To find which of 14 films that contain zinc comes within 0.080 eV of an ionisation energy of 1.887 eV, I ran r2SCAN in VASP for one candidate at a time.

Previous calculations provide the band gap for all candidates, as follows:

```
candidate           crystal structure    film  band gap (eV)
Zn2TeSe(11-20)                   P3m1   8.4 Å            2.4
ZnSnSb2(110)                    I-42d   4.4 Å            0.7
MgZnTe2(11-20)                    R3m   4.4 Å            3.2
LuZnCuAs2(11-20)                 P3m1   4.0 Å            1.4
Mg3ZnCd2Te6(010)                   Cm  20.4 Å            2.1
MgZn2Cd2Te5(11-20)                R3m   6.7 Å            2.1
ZnHg4Te5(11-20)                   R3m   4.5 Å            1.7
Ca2ZnN2(100)                   I4/mmm   3.6 Å            0.6
SrZn2P2(11-20)                  P-3m1   6.1 Å            1.1
ZnSe(10-10)                    P6_3mc   3.5 Å            2.7
Zn2CuAs2O8(001)                   P-1   6.3 Å            1.6
ZnSiP2(110)                     I-42d   3.8 Å            1.7
ZnCd2Se2S(100)                  I-4m2   4.2 Å            2.4
ZnPbSeS(10-10)                 P6_3mc   6.8 Å            2.3
```

For films that contain zinc, earlier results show a higher ionisation energy mostly in those with a larger band gap. The search follows this.

For ZnSnSb2(110), the first candidate, the result is 4.981 eV. Above the target. Ca2ZnN2(100) has a smaller band gap, 0.6 eV, and gives 1.896 eV. That meets the target of 1.887 eV, and the search stops after two runs.